Task: find the biaxial strain in the (001) plane at which the mean nearest-neighbour distance of ZrTiO4 (Cmmm) reaches 1.966 Å, within 0.002 Å. Calculations use rigid-ion Morse in LAMMPS. Runs are possible at -2, -1, 0, +1 and +2 % only.

First run, at 0 %: 1.977 Å.

The value so far is too high. Since stretching a crystal usually moves its atoms apart, the next setting is -1 %. It gives 1.965 Å.

The target was 1.966 Å. This result is within the tolerance, so the search stops.